We look for the pressure that brings the lattice parameter a of CO2 (Cmce) to 5.200 Å, allowing a tolerance of 0.030 Å. The calculations use PET-OMat-S+D3(BJ) in UPET. Calculations are available only at 0, 2, 4 and 8 GPa, so the answer has to be one of these settings.

Starting at 0 GPa, we find 5.488 Å. At present the result is too high. We know that pressure usually shortens the lattice parameters, and this points towards 4 GPa. That setting gives 5.030 Å. Fitting a straight line to the last two runs puts the target at about 2.5 GPa. We take 2 GPa, as close as we can get, and find 5.185 Å. The result is therefore acceptable and no further runs are needed.